Aim: to find which of 14 crystals that contain scandium has a minimum direct gap of 2.111 eV, within 0.100 eV. The minimum direct gap is calculated with PBE in Quantum ESPRESSO, one candidate at a time. Earlier calculations give the following values of formation energy for the candidates.

```
candidate   structure  formation energy (eV/atom)
Cs2ScAgCl6      Fm-3m                     −1.8394
BaSc2TiO6         R32                     −3.0376
ScInAsN          P3m1                     −0.5694
YSc6InN8         Pmm2                     −1.5797
Sc4GaN5           R3m                     −1.3571
Sc2Ga3InN6       P3m1                     −0.5423
Sc3InN4          Pmmm                     −1.3346
Y3ScO6          P-3m1                     −3.3713
Sc2HfGeO7      Cmc2_1                     −2.8113
ScAlBi2O6        Imm2                     −2.0822
Sc2Al2GaN5       C2/m                     −1.1978
ScAlN2          P-4m2                     −1.3932
Sc3Al4GaN8       R-3m                     −1.2474
ScAl3O6            R3                     −3.0704
```

Among crystals that contain scandium, earlier calculations indicate that a higher formation energy usually goes with a smaller minimum direct gap, and the search is guided accordingly.

The first candidate is Sc2Ga3InN6, and its minimum direct gap comes out at 0.963 eV. Since the value lies below the target, Sc3InN4 is chosen for its lower formation energy of −1.3346 eV/atom. Its result is 0.753 eV. The outcome for Sc3InN4 runs counter to the expected tendency. Clearly more than the formation energy matters here. The search is continued. Since the value lies below the target, ScAlBi2O6 is chosen for its lower formation energy of −2.0822 eV/atom. Its result is 2.160 eV. This crystal meets the target of 2.111 eV, which concludes the search after three runs.